## Formation energy target across crystals of four elements

Search across 11 crystals of four elements. Target formation energy: −1.767 eV/atom ± 0.080 eV/atom. Each candidate is run with PBE in the unnamed plane-wave code. Earlier calculations supply volume per atom for all candidates, listed below.

```
candidate	structure	volume per atom (Å³)
AlCuSb4O12	P2/m	11.785
Li2Mn3NiO8	R-3m	9.962
PdPtSnBi	P3m1	22.134
Sc2AlRuO6	I4/m	10.394
ZrHfTi2O8	I-4	10.937
CaCuGeSe3	P-6	23.995
Mg2ZnCdTe4	Cm	33.647
MgZnGe2O6	R3	10.215
Ge3PbTeSe3	Cm	28.132
Cd2Hg2Te3Se	R3m	34.949
Zr3HfSi4S4	I4mm	17.056
```

Earlier results for crystals of four elements show that a larger volume per atom mostly comes with a higher formation energy. This guides the choice of candidate.

Mg2ZnCdTe4 is run first and gives −0.657 eV/atom.

Result too high. Next candidate PdPtSnBi, volume per atom 22.134 Å³, smaller than before. Result −0.396 eV/atom.

PdPtSnBi goes the wrong way. Volume per atom alone does not decide the outcome. Result too high. Next candidate Li2Mn3NiO8, volume per atom 9.962 Å³, smaller than before. Result −1.719 eV/atom.

Match found after three runs: this is the crystal that was sought.